Finding the biaxial strain in the (0001) plane that gives AlGa7N8 (P3m1) a chosen strain normal to the plane

For AlGa7N8 (P3m1), the strain normal to the plane should reach −0.3 %, give or take 0.1 %. The setting varied is the biaxial strain in the (0001) plane, and each run uses MACE-MPA-0 in MACE. Runs are available only at the following settings: -2, -1, +1 and +2 %.

Starting at −1 %, the calculation gives 0.3 %. So far the result is too high. It is known that a crystal that is stretched in a plane usually gets thinner across it, which points the search toward +1 %. That run gives −0.3 %. This is close enough to −0.3 %, so no further runs are needed.